Finding the biaxial strain in the (110) plane at which Mn2AlGaGe2 (P4mm) has a desired volume per atom

Using MACE 0.3.16 with MACE-MPA-0, we searched for the biaxial strain in the (110) plane that brought the volume per atom of Mn2AlGaGe2 (P4mm) to 14.497 Å³, within a tolerance of 0.020 Å³. Only the settings -2.4, -1.6, -0.8 and 0 % were available for the calculations.

At −0.8 %, the initial run resulted in 14.718 Å³.
The result was too high, so the next setting was taken on the side indicated by the relation that stretching a crystal usually gives it more volume. −2.4 % was then calculated, giving 14.493 Å³.
With this value within the tolerance, the search ended.